This record covers a search among 12 crystals of space group P3m1 for a minimum direct gap of 0.42 eV within 0.10 eV. The minimum direct gap of each candidate was calculated individually, using MS2 in GPAW 26.7.0. The crystal structures had been relaxed with PBE beforehand. The mean atomic mass was known for each candidate in advance:

| candidate | mean atomic mass (u) |
|---|---|
| Mg3TeSeS | 51.92 |
| BeCd2SeS2 | 62.82 |
| AlB2P3 | 23.59 |
| CsTlSnF6 | 63.33 |
| Cd2HgSeS2 | 94.75 |
| Cd2SeS | 83.96 |
| Zn2TeSe | 84.33 |
| MgZn2O3 | 33.84 |
| Al2GaSb2As | 73.69 |
| MgZnO2 | 30.42 |
| ScAlN2 | 24.99 |
| Mg2ZnS3 | 35.03 |

Previous results for crystals of space group P3m1 had shown that a higher mean atomic mass was mostly accompanied by a smaller minimum direct gap, and the next pick was based on this. The search started with Mg3TeSeS, which gave 2.03 eV. To bring the value down, a higher mean atomic mass was needed. Cd2SeS, at 83.96 u, was calculated and returned 1.00 eV. With the result too high, the search moved to a higher mean atomic mass: Cd2HgSeS2 (94.75 u), which gave 0.43 eV. This crystal matched the requirement, and the search ended after three runs.